Finding the biaxial strain in the (0001) plane that gives GaAlAs2 (P3m1) a chosen mean nearest-neighbour distance

At what biaxial strain in the (0001) plane does the mean nearest-neighbour distance of GaAlAs2 (P3m1) reach 2.474 Å, within 0.002 Å? We answer this with calculations using PBEsol in GPAW. Only the following settings are available for runs: -1.5, -0.75, 0, +0.75 and +1.5 %.

The first run, at -0.75 %, gives 2.448 Å. At this stage the value is too low. Physics helps with the next step: stretching a crystal usually moves its atoms apart. We therefore choose +0.75 %, which gives 2.471 Å. Still short of the target, we go on in the same direction to +1.5 %, which yields 2.475 Å. That is within the tolerance, and the search is complete.

The following table gathers each run mentioned above, arranged in the order in which it was made.

| strain (%) | mean nearest-neighbour distance (Å) |
|---|---|
| -0.75 | 2.448 |
| 0.75 | 2.471 |
| 1.5 | 2.475 |